The question addressed is which of 10 strontium vacancies has a defect formation energy of 2.687 eV, within 0.200 eV. The defect formation energy is calculated one candidate at a time with PBE in VASP.

For each candidate, the outward shift of the neighbours has been determined in earlier calculations. These values are collected in the table below.

```
candidate	crystal structure	defect	mean outward shift of neighbours (Å)
Sr2ZrSnO6	I4/m	Sr vacancy, cell of 29 atoms	0.13
Sr2TiO4	Fmmm	Sr vacancy, −2% biaxial strain in the (110) plane, cell of 34 atoms	0.12
Sr5Al9	R-3m	Sr vacancy (18-fold site), cell of 27 atoms	0.03
SrHfCu2Sb4	P4mm	Sr vacancy, cell of 31 atoms	-0.01
SrNi2As2	I4/mmm	Sr vacancy, cell of 24 atoms	0.00
Sr2SnS4	Ama2	Sr vacancy (6-fold site), cell of 27 atoms	0.27
Sr2SeS	P4/nmm	Sr vacancy (next to 1 S and 5 Se), cell of 31 atoms	0.03
SrAu2	P6/mmm	Sr vacancy, cell of 35 atoms	0.02
Sr2TiTaO6	P4/mmm	Sr vacancy, cell of 29 atoms	0.06
Sr3Ti2O7	I4/mmm	Sr vacancy (12-fold site), cell of 23 atoms	0.03
```

The selection is guided by a trend seen in earlier results for strontium vacancies: where the outward shift of the neighbours is larger, the defect formation energy is mostly higher as well.

A first calculation was made for the Sr vacancy in Sr2SeS, giving 6.557 eV. That is too high, so the next candidate should have a smaller outward shift of the neighbours: the Sr vacancy in SrHfCu2Sb4, with an outward shift of the neighbours of -0.01 Å. It gives 2.860 eV. This crystal is therefore taken to be the one sought, and the search is concluded after two runs.